This search covers 8 films with (001) faces that contain tellurium. The goal is an electron affinity of 3.590 eV, within 0.040 eV. Candidates are calculated one at a time with HSE06@PBE in GPAW 26.7.0. The crystal structures were relaxed beforehand with PBEsol.

Previous calculations provide the band gap for all candidates. They are listed in the following table.

| candidate | crystal structure | film | band gap (eV) |
|---|---|---|---|
| TeO2(001) | P4_32_12 | 7.4 Å | 4.49 |
| Zn2Te3O8(001) | C2/c | 17.3 Å | 4.82 |
| RbAuTe(001) | Pmma | 21.6 Å | 1.35 |
| Na3PTeS3(001) | – | 14 Å, Te at the surface | 2.57 |
| Te3Se2O10(001) | – | 9 Å, Se at the surface | 3.81 |
| Ta3In3Te4O8(001) | – | 8 Å, Te at the surface | 0.71 |
| PbTe(001) | rock salt | 16.1 Å | 1.10 |
| Si2Te3O10(001) | – | 9 Å, Si at the surface | 4.93 |

The choice is guided by earlier results for films with (001) faces that contain tellurium. In those, the band gap and the electron affinity mostly move in opposite directions. A larger band gap therefore points to a smaller electron affinity. The first calculation is for Zn2Te3O8(001). It gives 2.212 eV. This is too low. So we pick a crystal with a smaller band gap: RbAuTe(001), with 1.35 eV. It gives 2.472 eV. We are below the target. Next is Ta3In3Te4O8(001), with a smaller band gap of 0.71 eV. Its result is 4.287 eV. Draw a straight line through the last two points. It meets the target at a band gap of about 0.96 eV. We take PbTe(001), with 1.10 eV, which gives 3.578 eV. This crystal meets the tolerance. The search ends after four runs.